This search examines 11 crystals that contain germanium for a maximum zone-centre phonon frequency without LO shift of 803 cm⁻¹, with a tolerance of 30 cm⁻¹. Each candidate is calculated individually with PET-OMat-S, using UPET. The mean nearest-neighbour distance of each candidate is known from earlier calculations and is listed below.

<table>
<tr><th>candidate</th><th>mean nearest-neighbour distance (Å)</th></tr>
<tr><td>Cd2Ge (antifluorite)</td><td>2.865</td></tr>
<tr><td>Ac2ZnGe (Heusler)</td><td>3.373</td></tr>
<tr><td>Ge3C (P-6m2)</td><td>2.126</td></tr>
<tr><td>Ta3Si5Ge (C2)</td><td>2.586</td></tr>
<tr><td>Hf3Ge3N8 (R3)</td><td>1.909</td></tr>
<tr><td>NbNiGe (P6_3mc)</td><td>2.491</td></tr>
<tr><td>Ni4Pd3SiGe4 (I4mm)</td><td>2.434</td></tr>
<tr><td>MoSiGe (P4/nmm)</td><td>2.615</td></tr>
<tr><td>TaGe (zinc blende)</td><td>2.530</td></tr>
<tr><td>HfSi5Ge3C3 (Pm)</td><td>2.066</td></tr>
<tr><td>Be2GaCo4Ge (R-3m)</td><td>2.363</td></tr>
</table>

Earlier results for crystals that contain germanium show that those with a larger mean nearest-neighbour distance mostly have a lower maximum zone-centre phonon frequency without LO shift. This guides the choice of candidates.

1. The first calculation, for MoSiGe, gives 377 cm⁻¹.
2. This is too low, so a crystal with a smaller mean nearest-neighbour distance is taken next. The choice is Hf3Ge3N8, with a mean nearest-neighbour distance of 1.909 Å, and it gives 819 cm⁻¹.

This crystal therefore meets the target of 803 cm⁻¹, and the search concludes after two runs.